Goal for KLaCr2O6 (P4/mmm): find the pressure that gives a volume per atom of 10.96 Å³, to within 0.02 Å³. Runs are done in the unnamed plane-wave code at the r2SCAN level. Runs can be done only at 0, 2, 4 and 8 GPa.

First run at 0 GPa: 11.17 Å³. Pressure lowers the volume per atom. With the value too high, that points to 2 GPa as the next setting. Result: 11.06 Å³. On a linear estimate the target lies at about 3.8 GPa. The closest setting that can be run is 4 GPa: 10.96 Å³. Close enough to 10.96 Å³. Stopped after three runs.